This exercise finds the pressure giving ScSb (rock salt) a volume per atom of 22.7 Å³, within 0.1 Å³. All runs are PBEsol calculations in the unnamed code. The choice of settings is limited to 0, 1.5, 3 and 6 GPa.

Starting at 0 GPa gives 24.4 Å³. So far the result is too high. We know that pressure lowers the volume per atom. This points to 1.5 GPa as the next setting, which gives 24.0 Å³. The last two runs define a line that meets the target near 6.4 GPa. Running at 6 GPa, the nearest setting, gives 22.7 Å³. This meets the target of 22.7 Å³ within the tolerance, and the search stops.